Biaxial strain in the (001) plane as a means to set the mean nearest-neighbour distance of AlGaIn2As4 (Pm)

This section finds the biaxial strain in the (001) plane at which AlGaIn2As4 (Pm) has a mean nearest-neighbour distance of 2.5354 Å, within 0.0020 Å. The runs use PBE in VASP 6.6.1. The calculations cover only the settings -1, 0, +1 and +2 %.

Starting at +2 %, the value is 2.5587 Å.

The result so far is too high. Since stretching a crystal usually moves its atoms apart, the next setting is +1 %. It gives 2.5482 Å.

By a linear estimate from the last two runs, the target lies at about -0.2 %. The next run is at 0 %, the closest setting. It gives 2.5362 Å.

With this, the target is reached. Three runs were needed in total.